We ask which of 10 crystals of three elements has a formation energy of -0.6013 eV/atom, within 0.1000 eV/atom, and calculate the formation energy one candidate at a time with LDA in VASP. Each candidate already has a calculated mean nearest-neighbour distance, shown in the table.

| candidate | structure | mean nearest-neighbour distance (Å) |
|---|---|---|
| MgNbO3 | cubic perovskite | 2.15 |
| Tl3CoAu | P3m1 | 2.74 |
| NbVS4 | P-6m2 | 2.39 |
| Hf3VO8 | Pmm2 | 1.98 |
| VMoN2 | P3m1 | 2.08 |
| TaNbC | P3m1 | 2.17 |
| TiRuO3 | R3c | 1.95 |
| NaMoS3 | cubic perovskite | 2.52 |
| Nb3V3Sn2 | R32 | 2.60 |
| ReTeSe | R3m | 2.57 |

Earlier work on crystals of three elements shows the formation energy mostly rising together with the mean nearest-neighbour distance, so candidates with a larger mean nearest-neighbour distance are expected to have a higher formation energy.

For NbVS4, the first candidate, we obtain a formation energy of -1.1016 eV/atom. Too low. The next candidate, NaMoS3, has a larger mean nearest-neighbour distance (2.52 Å) and yields -0.5903 eV/atom. This crystal is the one the search looks for, so it ends here.